A crystal with a density of 2.19 g/cm³, within 0.30 g/cm³, was sought among 13 crystals of two elements. The density was calculated for one candidate after another with PBE in VASP.

The following table lists the mean atomic mass of each candidate, as already known:

```
candidate,structure,mean atomic mass (u)
LaNd,R-3m,141.57
YNb,Cm,90.91
NbC,P6_3/mmc,52.46
ZrAl2,P6/mmm,48.40
HfC,P6_3mc,95.25
ZrTe,Pnma,109.41
Ta5As6,P6_3/mcm,123.12
MgSe,NiAs type,51.64
CoF2,rutile,32.31
ZnCo,NiAs type,62.16
GeO2,P4_32_12,34.88
Zr3N2,R-3m,60.34
MgS,P6_3mc,28.18
```

For crystals of two elements, a higher mean atomic mass has been found in earlier results to go mostly with a higher density. The choice was guided by this.

For GeO2, the first candidate, the density came out as 3.67 g/cm³. To bring the result down, MgS was taken next, as its mean atomic mass of 28.18 u is lower. It gave 2.03 g/cm³. The tolerance is met, so this is the crystal that was being looked for.